I am looking for the thickness of a film with (10-10) faces at which the mean nearest-neighbour distance of Ta2GaC (P6_3/mmc) comes to 2.279 Å (within 0.001 Å), using PET-OMat-S in UPET. Runs are possible only at 5.4, 8, 10.7 and 13.4 Å, so the answer has to come from these settings.

At 10.7 Å I get 2.300 Å.

This is too high. One run does not tell me which direction to go, so I made a second run at 5.4 Å, which gives 2.278 Å.

This result lies within the tolerance, and I ended the search at this point.